# Finding the share of Zn replaced by Mg at which ZnSiN2 (Pna2_1) reaches a target volume per atom

At which share of Zn replaced by Mg does the volume per atom of ZnSiN2 (Pna2_1) reach 11.125 Å³, within 0.010 Å³? Calculations with BLYP in SIESTA 5.4.2 answer this. Calculations can be done at 0, 25, 50, 75 and 100 % and at no other setting.

Starting at 50 %, the result is 11.054 Å³. This is too low, and one run does not show which way to go, so a second run is made at 25 %. It gives 10.981 Å³. A straight line through the last two runs reaches the target at about 74 %. The nearest setting available is 75 %, which gives 11.127 Å³. That meets the target: at 75 % the value is 11.127 Å³, after three runs.